Strain along [110] under uniaxial stress as a control on the volume per atom of Si (diamond)

The aim here is to find the strain along [110] under uniaxial stress at which Si (diamond) attains a volume per atom of 20.051 Å³, to within 0.030 Å³. The volume per atom is computed with modified Tersoff in LAMMPS. Calculations are available only at the following settings: -2.4, -1.2, 0, +1.2 and +2.4 %.

At +2.4 %, the initial run returns 20.276 Å³.

The current value is too high, and the physics offers a clear guide here: stretching a crystal usually gives it more volume. Following this, the search turns to 0 %, where the value is 20.002 Å³.

Since the results at 0 % and +2.4 % bracket the target, we try +1.2 %, which lies between them, and obtain 20.139 Å³.

Between the adjacent settings 0 % and +1.2 %, the results enclose the target of 20.051 Å³, but each lies outside the tolerance, so no setting qualifies. The closest result, 20.002 Å³, comes from 0 %. A linear estimate puts the crossing at about +0.4 %.